Calculations with SevenNet-l3i5 in SevenNet 0.13.0 are used to find the share of Sc replaced by Ga at which Sc3AlN4 (C2/m) has a lattice parameter a of 9.90 Å, within 0.02 Å. The available settings are limited to 0, 33.3, 66.7 and 100 %.

The search is started at 33.3 %, where 10.27 Å is obtained. This is too high, and one run does not show which way to go, so a second run is made at 66.7 %. It gives 10.09 Å. The last step went the right way but not far enough, so 100 %, further on, is run next. It gives 9.91 Å. The tolerance is met, and the search is concluded after three runs.